**Target band gap among crystals that contain hafnium**

Among 13 crystals that contain hafnium, one with a band gap of 4.45 eV, within 0.20 eV, is sought. Candidates are calculated one at a time with HSE06 in the unnamed plane-wave code. All calculations use structures relaxed earlier with PBEsol.

Already known for all candidates is the mean atomic mass:

| candidate | structure | mean atomic mass (u) |
|---|---|---|
| MgHfTa2O8 | P2 | 58 |
| Hf3WO8 | P-4m2 | 71 |
| SrHfAl2O6 | I-42m | 42 |
| Hf5Cr2WN8 | Cm | 81 |
| BaSc2HfO6 | P4/mmm | 50 |
| ZrHfO4 | P4/mmm | 56 |
| Hf2Ti2TaN5 | Imm2 | 70 |
| Ba3ZrHf2O9 | P4/mmm | 67 |
| KEuHfWO6 | F-43m | 65 |
| Zr2HfTiO8 | C222 | 45 |
| HfTiN2 | R3m | 64 |
| HfSnS4 | P2_1/m | 71 |
| HfN | rock salt | 96 |

Among crystals that contain hafnium, those with a higher mean atomic mass have mostly had a smaller band gap in earlier results, and the choice of candidates follows this. The search starts with KEuHfWO6, whose band gap comes out as 0.00 eV. The result is too low, so SrHfAl2O6 follows, with a lower mean atomic mass of 42 u. It yields 4.85 eV. A linear estimate from the last two results places the target near a mean atomic mass of 44 u. The closest remaining candidate is Zr2HfTiO8, at 45 u, giving 4.66 eV. Too high, hence a higher mean atomic mass. BaSc2HfO6, at 50 u, gives 2.85 eV. Search ended without a match after four runs. From the results and the search rule, the wanted crystal should have a mean atomic mass between 45 u and 50 u, but no untried candidate falls in that range. Closest result: Zr2HfTiO8, at 4.66 eV.